**The strain along [0001] under uniaxial stress that gives Si4Ge (R3m) a chosen density**

The target is a density of 2.966 g/cm³ for Si4Ge (R3m), within 0.004 g/cm³. The setting to vary is strain along [0001] under uniaxial stress. Each run uses PBE in VASP. The settings at which a calculation may be performed are restricted to -2, -1, 0, +1 and +2 %.

The first result is 2.925 g/cm³. It comes from the run at 0 %. So far the result was too low. It is known that stretching a crystal usually lowers its density. That pointed to -1 % as the next setting. The run gave 2.945 g/cm³. A linear estimate puts the target near -2.1 %. The nearest setting available is -2 %. There the result is 2.965 g/cm³. The target is 2.966 g/cm³, and this is within the tolerance. We stop here.